At which biaxial strain in the (001) plane does the volume per atom of FeNi3 (Cu3Au type) reach 10.777 Å³, within 0.020 Å³? Calculations with PBEsol in VASP answer this. Runs are possible only at -2, -1, 0, +1 and +2 %.

The first run, at 0 %, gives 10.597 Å³.

So far the value is too low. It is known that stretching a crystal usually gives it more volume. This points to +2 % as the next setting. The result is 10.768 Å³.

This matches the target of 10.777 Å³ within the tolerance. The search stops here.